Objective: a density of 5.750 g/cm³ ± 0.050 g/cm³ for BaTiO3 (cubic perovskite), reached by adjusting the share of Ba replaced by Sr. Method: rigid-ion Morse, run in LAMMPS. The available settings are limited to 0, 33.3, 66.7 and 100 %, and no runs are possible in between.

Run 1 at 100 %: 5.048 g/cm³. Setting 66.7 % was chosen next. The first run, at the end of the available range, had given a value below the target, which leaves only settings on one side. The run with 66.7 % gives 5.389 g/cm³. By a linear estimate the target lies at about 31 %. The nearest setting, 33.3 %, is run next and gives 5.719 g/cm³. That meets the target of 5.750 g/cm³ within the set tolerance, so no further runs are needed.